Goal: a band gap of 5.115 eV ± 0.005 eV for SiO2 (rutile), by varying the strain along [100] under uniaxial stress. Calculations: PBE, Quantum ESPRESSO 7.5. The calculations can be run at -0.75, 0, +0.75 and +1.5 % and at no other setting.

The run at 0 % comes out at 5.075 eV. Too low, but which way to go is not yet known. At +1.5 %: 5.012 eV. Drawing a straight line through the last two results gives roughly -0.95 %. The closest setting, -0.75 %, yields 5.114 eV. This matches 5.115 eV within the tolerance. The search ends after three runs.